For Sc2AlN3 (I4/mmm), which strain along [001] under uniaxial stress brings the volume per atom to 10.596 Å³, within 0.010 Å³? We calculate it with PET-OMAD-S, using UPET. Any run has to use one of 0, +1.5, +3 and +4.5 %. Settings in between are not available.

We start at +3 % and get 10.498 Å³. The value so far is too low. Since stretching a crystal usually gives it more volume, the next setting to try is +4.5 %, and it gives 10.595 Å³. This is close enough to 10.596 Å³, within the tolerance. The search ends after two runs.